Which of 12 crystals that contain zinc has a minimum direct gap of 3.6 eV, within 0.1 eV? We calculate the minimum direct gap with r2SCAN+rVV10 in VASP 6.6.1, one candidate at a time. The atomic positions and cell shapes were relaxed in advance, using PBEsol. The following table gives the known mean atomic mass for every candidate.

```
candidate  structure  mean atomic mass (u)
ZnGa4CdO8      F-43m                 41.76
ZnGeP2         I-42d                 49.99
Zn4TeSe2S         Pm                 72.39
ZnIn4CdO8      F-43m                 54.65
NbZn2BiN4         Pm                 61.08
Zn2SeS           R3m                 60.45
ZnIn2Te4         I-4                115.06
BaZnAsF       P4/nmm                 74.16
Sc4ZnCdO8      F-43m                 34.69
ZnGa2GeO6       I4/m                 37.34
Zn2TeSe        P-4m2                 84.33
ZnAl4CdO8      F-43m                 29.55
```

Earlier results for crystals that contain zinc show that those with a higher mean atomic mass mostly have a smaller minimum direct gap. We use this to guide the choice among the candidates.

First up is BaZnAsF. Its minimum direct gap is 0.6 eV.

Too low. The next candidate should have a lower mean atomic mass, so we pick ZnAl4CdO8, with 29.55 u, and get 3.9 eV.

Joining the last two results with a straight line points to a mean atomic mass of about 33.61 u. Among the remaining crystals, Sc4ZnCdO8 is closest with 34.69 u. It yields 3.6 eV.

With that, this crystal meets the target of 3.6 eV, and no further candidates need checking.